Screening crystals of four elements for a crystal with a given density

Suppose we need a crystal with a density of 5.85 g/cm³, within 0.10 g/cm³, from a set of 10 crystals of four elements. Calculations with SevenNet-0+D3(BJ) in SevenNet are done for one candidate after another.

Below we list the mean atomic mass of all candidates, which is already known.

```
candidate   structure  mean atomic mass (u)
ZrPbI2O2         P4mm                    97
Sr2ZrHfO6       Fm-3m                    54
ScGaIn2O6          R3                    44
LaNbPb2O6        Pmm2                    74
ScAlCu2O4        C2/m                    33
NbInP2Br2          Pm                    72
Zn5Pb2Te6S        R3m                   110
AlB5AsN5           Cm                    19
AlGaIn2S6       P-6m2                    52
Cu2BiSbS4      P2_1/m                    73
```

The choice is guided by a trend seen in earlier results for crystals of four elements: a higher mean atomic mass mostly comes with a higher density. A first calculation for NbInP2Br2 yields a density of 4.95 g/cm³. The value lies below the target, so the next candidate should have a higher mean atomic mass. We choose ZrPbI2O2 (97 u) and obtain 7.07 g/cm³. Joining the two most recent results by a straight line, the target should lie at a mean atomic mass of roughly 83 u. We therefore try LaNbPb2O6 (74 u) and obtain 7.05 g/cm³. This is too high, so we turn to a crystal with a lower mean atomic mass: Cu2BiSbS4, with 73 u. It gives 5.92 g/cm³. That settles the search: this crystal is the one that was looked for.